The aim is to find, among 9 crystals that contain tin, one with a band gap of 0.57 eV to within 0.10 eV. Each candidate was calculated in turn with HSEsol in VASP 6.6.1. Before the calculations, the structures were relaxed using PBEsol. Known values of the mean atomic mass for the candidates are as follows.

```
candidate              mean atomic mass (u)
SnPb4Se5 (I4/mmm)                    134.24
SnPbBi2O6 (R-3)                       83.99
Sc2Sn2O7 (Fd-3m)                      39.94
Si7Sn (P-43m)                         39.41
SiGeSn2Te8 (Pmmm)                    113.24
HfSnSe4 (P-4m2)                      102.18
Si2Sn (I4_1/amd)                      58.29
ScAuSn (half-Heusler)                120.21
TiSnC2 (P-4m2)                        47.65
```

For crystals that contain tin, earlier results show that a higher mean atomic mass mostly goes with a smaller band gap. The choice of candidate follows this.

1. For TiSnC2, the first candidate, the band gap is 1.41 eV.
2. Above the target, hence a higher mean atomic mass: Si2Sn, with 58.29 u, gives 0.62 eV.

This meets the target of 0.57 eV, so it is the crystal in question.